The aim of this numerical experiment is to find the biaxial strain in the (001) plane at which the product of resistivity and mean free path of Ti3AlC (Pm-3m) reaches 16.18 ×10⁻¹⁶ Ω m², within 0.05 ×10⁻¹⁶ Ω m², using r2SCAN calculations in the unnamed plane-wave code. The setup permits computations at -2.25, -1.5, -0.75 and 0 %, and no further settings are included in the series.

Starting at −1.5 %, we obtain 15.86 ×10⁻¹⁶ Ω m².

The result lies below the target. One run alone does not reveal the direction in which to move, so we try −0.75 % next and obtain 16.19 ×10⁻¹⁶ Ω m².

Since this falls inside the tolerance, the search ends, after two runs in total.

From interpolation between the runs, a value of exactly 16.18 ×10⁻¹⁶ Ω m² corresponds to a setting of about −0.773 %.